The aim is to find the biaxial strain in the (0001) plane at which CaSb2O6 (P-31m) has a band gap of 3.10 eV, within 0.04 eV. Each run is a PBEsol calculation in Quantum ESPRESSO 7.5. Only -4.5, -3, -1.5 and 0 % are possible as settings for the runs.

The first setting is 0 %, and it gives 2.81 eV. The result of the first run, taken at an end of the available settings, is too low. This leaves the settings on one side only. With -3 %, the calculation gives 3.38 eV. A straight line through the last two runs reaches the target at about -1.5 %. The nearest available setting is -1.5 %, which gives 3.11 eV. That meets the target within the tolerance, so the search finishes with three runs.